We want to find the pressure at which LaTaO4 (Cmc2_1) has a volume per atom of 13.46 Å³, to within 0.01 Å³. The calculations use PBEsol in the unnamed code. Keep in mind that the runs are limited to -2, -1, 0, 0.3, 0.7, 1.5, 3, 5, 7.5 and 10 GPa.

Starting at 3 GPa, we obtain 13.17 Å³. We are too low at the moment. Recall that pressure lowers the volume per atom. Following that, we try 0.7 GPa next, which gives 13.41 Å³. From a linear estimate, the target should lie near 0.22 GPa. The closest setting available is 0.3 GPa, giving 13.46 Å³. This lands close enough to 13.46 Å³, and we stop.